## A search among single layers for a given electron affinity

The goal was to identify which of 10 single layers has an electron affinity of 1.3 eV to within 0.1 eV. For this purpose, the electron affinity was calculated with WC in Quantum ESPRESSO 7.5, one candidate after another.

The following table gives, for each candidate, the mean nearest-neighbour distance known from earlier calculations.

```
candidate,mean nearest-neighbour distance (Å)
GeO,2.0752
MoSe2,2.5185
BN,1.4458
InBr3,2.6941
AlN,1.8002
GeSe,2.5074
GeTe,2.7037
Bi2S3,2.7711
PtTe2,2.6910
GeS,2.3784
```

Among single layers, earlier results indicate that a larger mean nearest-neighbour distance is mostly accompanied by a larger electron affinity. This relation was used to select the next candidate. The first candidate, InBr3, gives an electron affinity of 4.3 eV. The value exceeds the target, and we therefore selected BN, whose mean nearest-neighbour distance of 1.4458 Å is smaller. Its calculation gives 1.2 eV. With agreement within the tolerance, this crystal is the one sought, found after two runs.